## Adjusting the biaxial strain in the (001) plane until GaCuS2 (I-42d) has the required volume per atom

The question is which biaxial strain in the (001) plane gives GaCuS2 (I-42d) a volume per atom of 18.037 Å³, to within 0.020 Å³. I answered it with PBEsol calculations in the unnamed code. Runs are only available at -1.5, -0.75, 0, +0.75 and +1.5 %.

Starting at +1.5 %: 18.479 Å³. The value is too high, and since stretching a crystal usually gives it more volume, the next run uses 0 %. It gives 18.268 Å³. The last two runs, joined by a straight line, put the target near -1.64 %. The closest available, -1.5 %, gives 18.044 Å³. Close enough to 18.037 Å³, so that ends the search after three runs.